This search fixes the pressure for which ZnO (zinc blende) reaches a minimum direct gap of 0.640 eV, give or take 0.005 eV. Calculations: PBEsol, Quantum ESPRESSO. The only settings we can calculate are 0, 3, 6, 9 and 12 GPa.

Starting point 12 GPa. Result: 0.708 eV.

At the extreme setting tried first, the value is too high, so only one direction is open. The next run takes 9 GPa and returns 0.688 eV.

A straight line through the last two runs reaches the target at about 1.8 GPa. The nearest available setting is 3 GPa, and it gives 0.642 eV.

The result falls within the tolerance, and the search ends.

Below, every run from this note appears in the order of execution.

| pressure (GPa) | minimum direct gap (eV) |
|---|---|
| 12 | 0.708 |
| 9 | 0.688 |
| 3 | 0.642 |